We look for the share of S replaced by Se that brings the volume per atom of Na2S3 (Cmc2_1) to 24.1 Å³, within 0.1 Å³, using vdW-DF-cx calculations in VASP. Only the settings 0, 16.7, 66.7, 83.3 and 100 % are available for runs.

Starting at 66.7 %, the result is 23.5 Å³.
Since the value is too low and the direction is not yet known, the next run is at 83.3 %. It gives 23.9 Å³.
Not far enough yet. At 100 %, further in the same direction, the result is 24.1 Å³.
The result is close enough to 24.1 Å³, and the search is complete after three runs.